We sought the crystal among 10 crystals that contain indium whose band gap is 2.65 eV, within 0.10 eV. The band gap was calculated for one candidate at a time with LDA in Quantum ESPRESSO 7.5. The geometries come from an earlier relaxation with PBEsol.

The following table lists the mean atomic mass, which is known for every candidate.

```
candidate,mean atomic mass (u)
InN (zinc blende),64.4
GaInAu4 (C2),162.1
InAuTe2 (P3m1),141.7
ScAlInN3 (Cm),38.1
In4N3F3 (C2),55.8
ScAl4Ga2InO12 (P1),30.0
ScAlIn2O6 (R3),39.8
InTlS2 (R-3m),95.8
Y2GaInO6 (P-6m2),45.8
GaIn2As2P (Imm2),80.0
```

Earlier results for crystals that contain indium show that those with a higher mean atomic mass mostly have a smaller band gap. This trend guides the choice of candidates. We started with Y2GaInO6, which gave 2.26 eV. The value was too low. The next candidate, ScAl4Ga2InO12, has a lower mean atomic mass of 30.0 u, and it gave 3.17 eV. Drawing a straight line through the last two results gives a mean atomic mass of about 39.0 u for the target. We chose ScAlIn2O6, at 39.8 u, and obtained 2.68 eV. It is therefore the crystal that was looked for. The search required three runs.